**Search over pressure for a given density of BaZrAl2O6 (P2_1/m)**

Using LAMMPS with rigid-ion Morse, a series of runs is made to locate the pressure at which the density of BaZrAl2O6 (P2_1/m) matches 4.89 g/cm³ to within 0.02 g/cm³. Calculations can be run only at the following settings: 0, 1.5, 3 and 6 GPa.

At 1.5 GPa, the starting point, the result is 4.81 g/cm³. It is known that pressure raises the density. With the present value too low, the search therefore moves to 3 GPa, which returns 4.89 g/cm³. This falls within tolerance, so the search is complete after two runs.